The target is a formation energy of -1.1265 eV/atom, within 0.0300 eV/atom, among 11 crystals that contain niobium. Calculations with PBE+D3(BJ) in GPAW were done for one candidate at a time. For each of the candidates, the volume per atom is known from previous calculations. These values are given below.

```
candidate	structure	volume per atom (Å³)
NbSn2Se6	C2/m	24.341
Nb3ReS8	R3m	17.886
ScNbS4	P-6m2	19.263
Nb3MoSe3S5	Pm	19.199
TaNbSeS3	P3m1	19.403
NbSbP2Cl2	P-6m2	23.618
NbW2MoSe8	P3m1	20.063
NbWTeS3	Pmm2	19.604
Nb2PdSe3S3	Cm	19.796
Nb2TeSe2S	P3m1	21.536
NbSe2	R-3m	21.183
```

Earlier results for crystals that contain niobium show that those with a larger volume per atom mostly have a higher formation energy, and this was used to guide the choice of candidates.

The calculation for ScNbS4, the first candidate, gives -1.1936 eV/atom. The result falls short of the target, so Nb2PdSe3S3 was chosen for its larger volume per atom (19.796 Å³). It gives -0.8199 eV/atom. Based on a straight line through the last two results, the volume per atom needed is about 19.359 Å³. The closest remaining candidate is TaNbSeS3 (19.403 Å³), giving -1.0988 eV/atom. The result is within the tolerance of the target, which means this is the crystal being looked for. The search took three runs.